For SnS2 (P6_3mc), the question is which biaxial strain in the (0001) plane brings the lattice thermal conductivity at 300 K to 9.9 W/(m K), within 0.2 W/(m K). Runs with r2SCAN+D3(BJ) in VASP settle it. For this question the available settings are -1, 0, +1 and +2 %, and the answer must be drawn from among them.

A first calculation at −1 % yields 12.0 W/(m K). The first run used a setting at one end of the available range, and its value came out too high. Only the settings on one side of it therefore remain, and the next is 0 %, which gives 11.1 W/(m K). By a linear estimate from the two latest runs the target lies at about +1.3 %, so the next run is made at +1 %, the nearest setting available. It gives 9.8 W/(m K). That is within the tolerance, and the search stops here.